The aim is to find the biaxial strain in the (100) plane at which Li2TiO3 (C2/c) has a volume per atom of 8.916 Å³, to within 0.020 Å³. The runs use PET-MAD-S 1.6 in UPET. Calculations can be done at -1, 0, +1 and +2 % and at no other setting.

The search begins at 0 %, with a result of 8.784 Å³.

We are too low at the moment. Since stretching a crystal usually gives it more volume, +1 % is the sensible next step. It comes out at 8.905 Å³.

Close enough to the target of 8.916 Å³. The search ends after two runs.